### Finding the pressure at which MoSiC2 (P-4m2) reaches a chosen lattice parameter a

This part asks at which pressure the lattice parameter a of MoSiC2 (P-4m2) comes to 3.0662 Å, with a tolerance of 0.0020 Å. To answer this, calculations were run with LDA in CP2K 2026.2. Only a fixed set of settings is available for the runs, namely 0, 2.5, 5 and 7.5 GPa.

The value at 0 GPa, the first setting tried, is 3.0925 Å. Because pressure usually shortens the lattice parameters, and the value at this point is too high, it makes sense to move to 2.5 GPa. This run gave 3.0791 Å. A straight line through the last two runs reaches the target at about 4.9 GPa. The nearest setting available is 5 GPa, which gives 3.0662 Å. This meets the target of 3.0662 Å within the tolerance, and the search ends.